**Crystals that contain strontium: selection by minimum direct gap**

Which of 10 crystals that contain strontium has a minimum direct gap of 0.72 eV within 0.05 eV? Candidates calculated in turn with optB86b-vdW using VASP. Listed below: candidates and mean atomic mass (known beforehand).

| candidate | structure | mean atomic mass (u) |
|---|---|---|
| BaSrTe2 | R-3m | 120 |
| SrS | rock salt | 60 |
| SrSnO3 | cubic perovskite | 51 |
| Sr2AuSb | Heusler | 123 |
| SrTiO3 | cubic perovskite | 37 |
| SrZrO3 | cubic perovskite | 45 |
| SrSe | rock salt | 83 |
| Sr2TiSnO6 | Pmm2 | 44 |
| SrCaO4 | I422 | 32 |
| SrMg2O3 | Immm | 31 |

Guide for the search: in earlier results for crystals that contain strontium, minimum direct gap mostly falls as mean atomic mass rises, a higher mean atomic mass going with a smaller minimum direct gap.

1. Run 1, SrMg2O3: minimum direct gap 3.40 eV.
2. Above target. The next candidate, BaSrTe2, has a higher mean atomic mass of 120 u and returns 2.12 eV.
3. Too high, so the search moves to a higher mean atomic mass. Sr2AuSb, with 123 u, gives 0.74 eV.

This is the crystal sought. Search closed.